The biaxial strain in the (11-20) plane is sought at which Ta3SnS6 (P6_3/mcm) has a density of 6.625 g/cm³, to within 0.010 g/cm³. The density is calculated with MACE-MPA-0 using MACE 0.3.16. Runs can be performed at -2.4, -1.6, -0.8 and 0 %, and at no other setting.

Starting at 0 %, the calculation returns 6.552 g/cm³.

It is known that stretching a crystal usually lowers its density. As the value was too low, the search moved to -0.8 %, and the result was 6.628 g/cm³.

This meets the target within the tolerance. In total, two runs were needed.

Between the runs, the interpolated setting for exactly 6.625 g/cm³ is about -0.768 %.